Which crystal, of 15 crystals that contain lithium, reaches a formation energy of -0.535 eV/atom, within 0.100 eV/atom? Candidates are calculated singly with PBEsol in VASP 6.6.1. From earlier calculations, the mean nearest-neighbour distance is known for every candidate:

```
candidate,mean nearest-neighbour distance (Å)
LiInF4 (Pbcn),2.0125
KLiTa2O6 (Fm-3m),2.1451
K4Li4Te3S (I4mm),2.8841
Li2Mn3Te4 (Cm),2.7052
Li2Pb (antifluorite),2.8433
CsLiMn3O6 (C2),1.9759
Li2FeP2Te6 (P312),2.5378
LiFe6Ge4 (R-3m),2.4158
LiAgF (C2/m),2.1453
Li2MgSb (P6_3/mmc),2.7551
K2LiBiI6 (Fm-3m),3.1548
LiGa2Ir (Heusler),2.6051
KLiSe2 (P6_3/mmc),2.7808
Li2TiWO6 (P4/m),1.9874
LiNb2AlO6 (Pmm2),1.8525
```

For crystals that contain lithium, earlier results link a larger mean nearest-neighbour distance to a higher formation energy in most cases, which helps pick the next candidate.

For Li2MgSb, the first candidate, the formation energy comes out as -0.350 eV/atom. The result exceeds the target, so a crystal with a smaller mean nearest-neighbour distance follows. Li2Mn3Te4, with 2.7052 Å, gives -0.222 eV/atom. Li2Mn3Te4 breaks the rule of thumb by moving away from the target. The mean nearest-neighbour distance is not the only factor. The search continues from here. Since the value is too high, LiGa2Ir is tried next for its smaller mean nearest-neighbour distance of 2.6051 Å. It gives -0.512 eV/atom. That matches -0.535 eV/atom within the tolerance. The search stops after three runs.